**Screening of crystals that contain zirconium for a set band gap**

This search looks among 9 crystals that contain zirconium for a band gap of 4.3 eV, within 0.2 eV, calculating one candidate at a time with r2SCAN in VASP.

The table lists the mean atomic mass of each candidate, which is already known.

```
candidate    structure  mean atomic mass (u)
ZrTaAlC          P-3m1                  77.8
Zr2HfTi3N6          Cm                  49.0
ZrZnO3          I4/mcm                  40.9
ZrSnO4          P2_1/c                  45.7
ZrGeO4          I4_1/a                  38.0
Zr3TaGe2C2        Cmm2                  78.0
Zr2CoNi3Si4       C222                  53.0
Li2ZrO3           C2/c                  25.5
KScZr2O6          Amm2                  36.2
```

Earlier results for crystals that contain zirconium show that those with a higher mean atomic mass mostly have a smaller band gap, and this guides the choice.

1. The search begins with Zr3TaGe2C2, which gives 0.0 eV.
2. Too low. Next comes ZrZnO3, whose mean atomic mass is lower at 40.9 u, and it gives 1.1 eV.
3. KScZr2O6 follows, as its mean atomic mass of 36.2 u is lower and the last result was too low. The result is 3.9 eV.
4. Since the result is too low, Li2ZrO3 is chosen for its lower mean atomic mass (25.5 u). It gives 4.4 eV.

With the target of 4.3 eV met within the tolerance, this crystal is the one that was looked for.